Question: which of 10 crystals that contain sulfur reaches a Young's modulus of 129.83 GPa, to within 3.00 GPa? Candidates are run one after another with MACE-MPA-0 in MACE 0.3.16.

Earlier calculations give the volume per atom of each candidate, listed below.

| candidate | structure | volume per atom (Å³) |
|---|---|---|
| Lu2ZnS4 | spinel | 22.71 |
| Mg2Cd2SO3 | P4/mmm | 14.00 |
| Mg2CdHgTe3S | Pmm2 | 33.14 |
| Sc2AlInS6 | R3 | 20.59 |
| Lu3Sb2S | P-3m1 | 25.15 |
| ZnCd2HgS4 | Pm | 24.80 |
| TaAu3S4 | P-43m | 25.38 |
| LiNdSO | P4/nmm | 16.91 |
| BeCd5Se3S3 | P3m1 | 25.96 |
| Zn7SeS6 | Imm2 | 20.68 |

Since earlier results for crystals that contain sulfur show a larger volume per atom mostly going with a lower Young's modulus, the search follows that pattern when choosing candidates. First up is LiNdSO. Its Young's modulus comes out at 108.96 GPa. That is too low, so next comes a crystal with a smaller volume per atom: Mg2Cd2SO3, at 14.00 Å³. It gives 129.55 GPa. So this is the crystal we were looking for.